Calculations with r2SCAN, performed in the unnamed plane-wave code, are used to determine the biaxial strain in the (0001) plane at which SiC (R3m) attains a volume per atom of 10.155 Å³, within 0.020 Å³. The admissible settings for a run are limited to -1, -0.5, 0, +0.5 and +1 %.

A first calculation at 0 % gives a value of 10.332 Å³. At this stage the result was too high. It is known that stretching a crystal usually gives it more volume. Accordingly, the search moved to −1 %, where the calculated value was 10.145 Å³. This satisfies the tolerance. In total the search comprised two runs.